The task here is to pick out, from 10 films that contain tin, one with a surface energy of 0.66 J/m² to within 0.03 J/m². The surface energy is calculated one crystal after another, using r2SCAN in the unnamed plane-wave code. The table lists the mean nearest-neighbour distance of each candidate, known from previous calculations.

```
candidate       crystal structure   film  mean nearest-neighbour distance (Å)
RuSn2(100)                 I4/mcm  6.4 Å                                2.646
CuAg2Sn(100)               Pmn2_1  9.2 Å                                2.764
AuPtSn8(010)                 C222  5.9 Å                                2.768
Sr2HfSnO6(100)               I4/m  8.7 Å                                2.106
Ni3Ag2Sn2(010)                 Cm  6.0 Å                                2.508
VSn2(010)                    Fddd  9.5 Å                                2.642
AuSn(10-10)             NiAs type  7.5 Å                                2.786
NaSnP(11-20)               P6_3mc  7.9 Å                                2.643
Ba2SnPbO6(100)               I4/m  5.9 Å                                2.136
SnPbSe2(11-20)               R-3m  4.3 Å                                2.765
```

Among films that contain tin, a larger mean nearest-neighbour distance has mostly gone with a lower surface energy in earlier results, so the search uses that as a guide.

1. Sr2HfSnO6(100) goes first and comes out at 1.40 J/m².
2. Too high. Going to a larger mean nearest-neighbour distance, I picked VSn2(010) (2.642 Å), which gives 1.06 J/m².
3. The result is above the target, so the next candidate should have a larger mean nearest-neighbour distance. AuSn(10-10) has 2.786 Å and comes out at 0.64 J/m².

That is the one. Finished after three runs.